Which of 10 crystals that contain nitrogen has an elastic constant C44 of 135.4 GPa, within 4.0 GPa? We calculate the elastic constant C44 with SevenNet-l3i5 in SevenNet, one candidate at a time. From earlier calculations, the candidates have the following formation energies:

```
candidate  structure  formation energy (eV/atom)
Ti4AlN5         R-3m                      -1.651
HfTi3CN3        P4mm                      -1.577
Y2Sc2GaN5        R3m                      -1.416
Al4CSN2        I-42m                      -0.899
Zr2HfCN2      I4/mmm                      -1.516
MgSnN2          P3m1                      -0.284
ZrHf2C2N       P-3m1                      -1.283
TiRuCN        P4/mmm                      -0.182
Ta3V3C2N          P3                      -0.618
NbMoN2          P3m1                      -0.698
```

Among crystals that contain nitrogen, earlier results show that a higher formation energy mostly goes with a lower elastic constant C44. This guides the choice.

We start with MgSnN2. Its elastic constant C44 comes out as 46.1 GPa. Since the value is too low, we choose HfTi3CN3, whose formation energy is lower at -1.577 eV/atom. Its result is 134.8 GPa. The result matches the target of 135.4 GPa within the tolerance. This is the crystal the search looks for.